**Setting the mean nearest-neighbour distance of In2SbP (Cm) by adjusting the biaxial strain in the (001) plane**

The task is to find the biaxial strain in the (001) plane at which In2SbP (Cm) has a mean nearest-neighbour distance of 2.658 Å, to within 0.001 Å. The mean nearest-neighbour distance is calculated with LDA in VASP. The available settings are -1.5, -1, -0.5 and 0 %, and no other values can be run.

The first run, at 0 %, gives 2.672 Å. The value so far is too high. Since stretching a crystal usually moves its atoms apart, the next setting to try is -1 %, which gives 2.663 Å.

The linear estimate from the last two runs is about -1.56 %. The closest setting we can use is -1.5 %, and there the result is 2.658 Å. This is within the tolerance of the target, so the search ends here.